The question here is which strain along [010] under uniaxial stress brings the uniaxial stress of Al3As2P (Imm2) to -1.97 GPa within 0.20 GPa, and we address it with PET-OMAD-S in UPET 0.3.1. Only the settings -2, -1, +1 and +2 % were available for the calculations, and any answer must be drawn from them.

The first run, at +1 %, gives 0.99 GPa.

The value so far was too high. Because more stretching needs more tensile stress, the next run used -1 %, which gave -1.02 GPa.

The straight line through the two latest points crosses the target at about -1.9 %, and the nearest available setting, -2 %, yields -2.08 GPa.

This meets the target of -1.97 GPa within the tolerance, and the search stops.